The ionisation energy of films that contain aluminium and the search for a target value

Which of 12 films that contain aluminium has an ionisation energy of 5.64 eV, within 0.07 eV? To answer this, we run PBEsol calculations in SIESTA 5.4.2, one candidate at a time. For the geometry, we rely on a prior relaxation with r2SCAN.

Earlier calculations supply the band gap for all candidates, and I list them here.

```
candidate,crystal structure,film,band gap (eV)
AlGa2As3(010),Cmc2_1,6.9 Å,1.40
InAlN2(11-20),R3m,9.9 Å,0.94
Al3AsPN(010),Imm2,3.7 Å,1.31
Al4Sb3As(11-20),R3m,8.5 Å,0.85
Al5As3P2(100),I-4m2,4.0 Å,2.05
Ga3AlAs4(11-20),P3m1,10.0 Å,1.37
Sc3Al2N5(100),C2/m,13.2 Å,0.86
AlN(110),zinc blende,15.5 Å,2.73
AlGaInAs3(11-20),P3m1,8.3 Å,1.19
YSc2AlInN5(010),Imm2,4.6 Å,1.06
AlBSbN(11-20),P3m1,3.4 Å,1.71
Al3GaBiAs3(11-20),R3m,4.1 Å,1.70
```

To choose the next candidate, I rely on earlier results for films that contain aluminium: those with a larger band gap mostly have a higher ionisation energy.

The search opens with Al4Sb3As(11-20), which gives 4.87 eV.

To raise the result, we look for a crystal with a larger band gap. Al3GaBiAs3(11-20), at 1.70 eV, gives 5.16 eV.

Because the result is too low, we move to a larger band gap and choose Al5As3P2(100) (2.05 eV). Its result is 5.56 eV.

The value falls short of the target. We therefore try AlN(110), which has a larger band gap of 2.73 eV, and obtain 5.65 eV.

That is close enough to 5.64 eV, and the search ends with this crystal.